## Screening crystals of space group P4/mmm for a target effective hole mass

The effective hole mass of 9 crystals of space group P4/mmm is calculated one by one with PBEsol (VASP 6.6.1) until one reaches 1.599 mₑ within 0.050 mₑ. From earlier calculations, band gap is already available for each candidate:

```json
[
  {"candidate": "CsRbPb2Br6", "band gap (eV)": 1.4},
  {"candidate": "CsKPb2Br6", "band gap (eV)": 1.4},
  {"candidate": "CsNaPb2Br6", "band gap (eV)": 1.5},
  {"candidate": "BaNa4S2Br2", "band gap (eV)": 2.1},
  {"candidate": "TaAlPb2O6", "band gap (eV)": 1.4},
  {"candidate": "Cs3I2Br", "band gap (eV)": 3.8},
  {"candidate": "Ca3Ti2SnO9", "band gap (eV)": 1.8},
  {"candidate": "Sr2Zr3SnO9", "band gap (eV)": 2.8},
  {"candidate": "K3I2Br", "band gap (eV)": 3.2}
]
```

For crystals of space group P4/mmm, earlier results give a trend: where the band gap is larger, the effective hole mass is mostly larger. The choice of candidates follows this. First candidate: Ca3Ti2SnO9. Effective hole mass: 1.473 mₑ. To bring the result up, BaNa4S2Br2 is calculated next, with a larger band gap of 2.1 eV. It gives 1.387 mₑ. Against the heuristic: BaNa4S2Br2 is further from the target. Band gap is not all that counts. Continuing. To bring the result up, Sr2Zr3SnO9 is calculated next, with a larger band gap of 2.8 eV. It gives 1.624 mₑ. Sr2Zr3SnO9 reaches 1.624 mₑ, which meets the target. Three runs in total.